The aim is to find the biaxial strain in the (001) plane at which YAl4GaN6 (Cm) has a volume per atom of 12.028 Å³, to within 0.010 Å³. Calculations use PET-OMat-S in UPET. Runs are possible only at -0.5, 0, +0.5 and +1 %, so the answer is limited to these settings.

At 0 %, the first result is 11.950 Å³. Setting +1 % is tried next and gives 12.102 Å³. The choice follows from the last result being too low, since stretching a crystal usually gives it more volume. The straight line through the last two results meets the target at roughly +0.51 %. Running at the nearest setting, +0.5 %, gives 12.024 Å³. With this, the target is met and the search is complete.